At which share of Ga replaced by Al does the lattice parameter a of GaInCu2O4 (P-3m1) reach 3.1666 Å? We allow a tolerance of 0.0060 Å and find the answer with MACE-MPA-0 calculations in MACE. The settings available to us are limited to 0, 33.3, 66.7 and 100 %, so the search has to stay within these values.

As a starting point we choose 0 %, and the calculation gives 3.2026 Å. A value that is too high at an extreme setting narrows the search a good deal: only the settings on one side are left. Following this, we move on to 33.3 %. The calculation gives 3.1766 Å.

The value moved toward the target without reaching it. The next run goes further, to 66.7 %, and gives 3.1491 Å. The search ends without a matching setting. The target of 3.1666 Å lies between the results for 33.3 % and 66.7 %, which are neighbouring settings, but neither result is within the tolerance. The closer of the two is 33.3 %, with 3.1766 Å. A straight line between the two results would reach the target at about 45 %.

Here is a summary of each run in this example, in the same order as they were carried out.

```
share replaced (%)   a (Å)
0                   3.2026
33.3                3.1766
66.7                3.1491
```